The goal here is to find, among 12 scandium vacancies, one with a defect formation energy of 5.104 eV, within 0.400 eV. Candidates were calculated one after another with r2SCAN in VASP.

Previous calculations already provide the outward shift of the neighbours for all candidates. They are collected in the table.

\begin{tabular}{lrrr}
\hline
candidate & crystal structure & defect & mean outward shift of neighbours (Å) \\
\hline
Sc2AlIn3N6 & Pm & Sc vacancy (site 1 of 2), cell of 23 atoms & 0.15 \\
Sc2BC2 & I4/mmm & Sc vacancy, cell of 24 atoms & 0.15 \\
ScIr2 & cubic Laves & Sc vacancy, cell of 23 atoms & -0.05 \\
YSc3B8 & P6/mmm & Sc vacancy, cell of 23 atoms & 0.02 \\
MgSc7 & P-6m2 & Sc vacancy (site 3 of 3), cell of 23 atoms & 0.05 \\
Sc3InN4 & Pm-3m & Sc vacancy, cell of 31 atoms & 0.14 \\
Sc5InN6 & P-3m1 & Sc vacancy (site 3 of 3), cell of 47 atoms & 0.12 \\
YScAlInN4 & P2/m & Sc vacancy, cell of 31 atoms & 0.11 \\
Sc2GaInO6 & R3 & Sc vacancy (site 2 of 2), cell of 39 atoms & 0.18 \\
ScAuSi & P-6m2 & Sc vacancy (site 2 of 2), cell of 23 atoms & -0.05 \\
Sc2SO2 & P6\_3/mmc & Sc vacancy, cell of 29 atoms & 0.21 \\
Sc3ZrN4 & Pm-3m & Sc vacancy, cell of 31 atoms & 0.11 \\
\hline
\end{tabular}

For scandium vacancies, previous calculations suggest a simple rule: where the outward shift of the neighbours is larger, the defect formation energy is mostly higher. The next candidate is picked accordingly.

A first calculation for the Sc vacancy in YScAlInN4 yields a defect formation energy of 9.113 eV. Too high, so we looked for a smaller outward shift of the neighbours. The choice is the Sc vacancy in YSc3B8, whose outward shift of the neighbours is 0.02 Å, and the result is 5.194 eV. So this is the crystal we were after, and no further candidates need checking.